At what pressure does the density of Si (Pm-3m) come to 3.14 g/cm³, within 0.02 g/cm³? Calculations with PBEsol in Quantum ESPRESSO 7.5 answer this. The runs are restricted to 0, 2.5, 5 and 10 GPa.

Initially, at 0 GPa, the value is 2.95 g/cm³. It is known that pressure raises the density. As the value obtained so far is too low, 2.5 GPa is chosen next and yields 3.01 g/cm³. A straight line through the last two runs reaches the target at about 7.9 GPa, and the nearest available setting, 10 GPa, gives 3.18 g/cm³. As 2.5 GPa and 10 GPa bracket the target, the intermediate setting 5 GPa is chosen, with 3.07 g/cm³. No available setting reaches the target of 3.14 g/cm³. The neighbouring settings 5 GPa and 10 GPa give results on either side of it, but neither lies within the tolerance. The closest is 10 GPa, with 3.18 g/cm³, and a straight line between the two results reaches the target at about 8.2 GPa.